Our goal is a mean nearest-neighbour distance of 1.9679 Å, within 0.0300 Å, among 9 crystals that contain aluminium. We compute the mean nearest-neighbour distance of one candidate after another with SevenNet-l3i5 in SevenNet. The mean atomic mass is known for all candidates. The table collects it.

| candidate | mean atomic mass (u) |
|---|---|
| Al2GaInN4 (P-42m) | 37 |
| LaAlGa2S6 (P4/mmm) | 50 |
| ScTiAl2O6 (R3) | 24 |
| La2LuAlO6 (R-3) | 58 |
| Ga3AlN4 (Cm) | 37 |
| Ti3Al2Cu (P2/m) | 44 |
| Al3NiPtIr (P4mm) | 88 |
| Al3BSb4 (R3m) | 72 |
| Al3SbAs2 (I-4m2) | 59 |

For crystals that contain aluminium, earlier results link a higher mean atomic mass to a larger mean nearest-neighbour distance in most cases. We let this steer the search. Our first choice, Al3SbAs2, yields 2.5418 Å. We need a lower value, so we choose ScTiAl2O6, with a lower mean atomic mass of 24 u. Its result is 1.9214 Å. We need a higher value, so we choose Al2GaInN4, with a higher mean atomic mass of 37 u. Its result is 1.9578 Å. That value matches the target, 1.9679 Å, and the search ends after three runs.